Biaxial strain in the (0001) plane as a control parameter for the minimum direct gap of SrCeO3 (P3m1)

The minimum direct gap of SrCeO3 (P3m1) was calculated with the unnamed code at the r2SCAN level for several values of the biaxial strain in the (0001) plane, until a value of 2.40 eV was reached within 0.01 eV. No runs are possible at settings other than -3, -2, -1 and 0 %.

The first calculation, performed at −2 %, yielded 2.38 eV. The first result is below the target, so a second point at −1 % was calculated to find the direction of change. A value of 2.33 eV was obtained.

The result moved away from the target. A run at −3 %, on the other side, gave 2.40 eV. This is within the tolerance, and the search was therefore ended.

The following table collects every run described in this section, in the sequence in which it was carried out.

```
strain (%)  minimum direct gap (eV)
−2                             2.38
−1                             2.33
−3                             2.40
```